## Zr3Si3N8 (P-6): dependence of the strain normal to the plane on biaxial strain in the (0001) plane

Calculations with PBE in VASP were used to find the biaxial strain in the (0001) plane that brings the strain normal to the plane of Zr3Si3N8 (P-6) to 0.4 % within 0.1 %. The computed settings are restricted to -1.6, -0.8, +0.8 and +1.6 %.

The search starts at +1.6 %, with a result of -0.9 %.

It is known that a crystal that is stretched in a plane usually gets thinner across it. As the value so far is too low, the next run used -0.8 % and yielded 0.4 %.

This value lies within the tolerance of the target, and the search stops here.